# Tuning the maximum zone-centre phonon frequency without LO shift of MgZnO2 (R3m) by adjusting the biaxial strain in the (0001) plane

Our target is a maximum zone-centre phonon frequency without LO shift of 546 cm⁻¹ for MgZnO2 (R3m), within 1 cm⁻¹, and the setting to vary is the biaxial strain in the (0001) plane. Each run is a PBEsol calculation in Quantum ESPRESSO 7.5. The choice is limited, as the calculations can be carried out only at -0.75, 0, +0.75 and +1.5 %.

At 0 %, the starting point, the result is 542 cm⁻¹. The value falls short of the target. With only one point, the direction is not yet clear, so we try −0.75 % next, which yields 548 cm⁻¹. The search ends without a match. The target of 546 cm⁻¹ lies between the results for −0.75 % and 0 %, which are neighbouring settings, but neither comes within the tolerance. The closer of the two is −0.75 %, at 548 cm⁻¹, and a straight line between the two results would reach the target at about −0.50 %.